Here the strain along [110] under uniaxial stress is varied until the density of GeSn3C2 (I-4m2) comes to 6.337 g/cm³, allowing 0.004 g/cm³ either way. Each run is a PBE+D3(BJ) calculation in VASP. Only the following settings can be run: -2, -1, 0, +1 and +2 %.

At −2 % the result is 6.375 g/cm³. Here it helps to recall that stretching a crystal usually lowers its density. The value is currently too high, so the next run uses −1 % and gives 6.355 g/cm³. A linear estimate based on the last two runs suggests −0.1 %. The closest setting is 0 %, and the calculation there gives 6.334 g/cm³. That falls within the tolerance around the target, which ends the search.